For CoCuAg (P3m1), the mean nearest-neighbour distance is to be brought to 2.5653 Å, within 0.0020 Å, by varying the shear strain between [11-20] and [0001]. Calculations with EAM in LAMMPS 22 Jul 2025 supply the values. No setting other than 0, +1.5, +3 and +4.5 % is available for a run.

At 0 %, the starting point, the result is 2.5840 Å. A value too high at the extreme setting leaves settings on one side only. Of these, +3 % comes next. Its result is 2.5647 Å. With the target at 2.5653 Å, the result falls within the tolerance. The search therefore stops.